**Selecting from crystals with the rutile structure by lattice parameter c**

We look among 14 crystals with the rutile structure for one whose lattice parameter c equals 3.658 Å to within 0.050 Å. Each candidate in turn receives an LAK calculation in VASP. The table below gives the known mean atomic mass of each candidate.

| candidate | mean atomic mass (u) |
|---|---|
| MoO2 | 43 |
| RuO2 | 44 |
| PbO2 | 80 |
| RuSe2 | 86 |
| WO2 | 72 |
| HfO2 | 70 |
| IrSe2 | 117 |
| SbO2 | 51 |
| GeO2 | 35 |
| MgF2 | 21 |
| TiO2 | 27 |
| SiO2 | 20 |
| IrO2 | 75 |
| TaO2 | 71 |

Within crystals with the rutile structure, a crystal with a higher mean atomic mass mostly also has a larger lattice parameter c, according to earlier results. The choice of the next candidate rests on this.

We take IrO2 first and obtain a lattice parameter c of 3.206 Å. We are below the target and move to RuSe2, whose mean atomic mass of 86 u is higher. This gives 3.899 Å. A linear estimate from the last two results places the target near a mean atomic mass of 82 u. We take PbO2, the closest of those left at 80 u, and obtain 3.452 Å. This search does not reach its target of 3.658 Å. After three runs, the results and the guiding rule confine the mean atomic mass of the wanted crystal to values between 80 u and 86 u, a range that no untried candidate occupies. The value nearest to it is 3.452 Å, obtained for PbO2.